# Screening crystals that contain phosphorus for a target density

Among 12 crystals that contain phosphorus, the search looks for one with a density of 3.908 g/cm³, within 0.100 g/cm³. Each candidate is calculated separately with r2SCAN in VASP 6.6.1. For all candidates, the mean atomic mass is known beforehand:

```
candidate,structure,mean atomic mass (u)
Al4As2PN,R3m,38
Ta2AsP,Cm,117
Na6SbPTe8,Amm2,82
Al5SbAs5P,Cm,55
Al2GaInP4,Amm2,45
Sc3Al3Ga2P8,Cmm2,38
GaInAsP,R3m,73
In7As3P4,R3m,82
Al2B3P2N3,Cm,19
GaIn4P5,I-4,68
InP,NiAs type,73
Ga2InAsP2,Cm,65
```

In crystals that contain phosphorus, the density is mostly higher when the mean atomic mass is higher, as earlier results show. The search uses this trend to pick candidates. Calculation of Ta2AsP comes first and gives 11.722 g/cm³. With the value too high, Al4As2PN follows, with a lower mean atomic mass of 38 u. It yields 3.325 g/cm³. A straight line through the last two results puts the target at a mean atomic mass of about 43 u. Of the remaining candidates, Al2GaInP4 comes nearest, at 45 u, and gives 3.475 g/cm³. Linear estimate from the last two results: a mean atomic mass of about 65 u. Nearest candidate left: Ga2InAsP2, with 65 u, giving 4.755 g/cm³. The last two results define a straight line that meets the target at a mean atomic mass of about 52 u. The nearest remaining candidate, Al5SbAs5P at 55 u, yields 3.884 g/cm³. This crystal is the one that was looked for, and the search ends after five runs.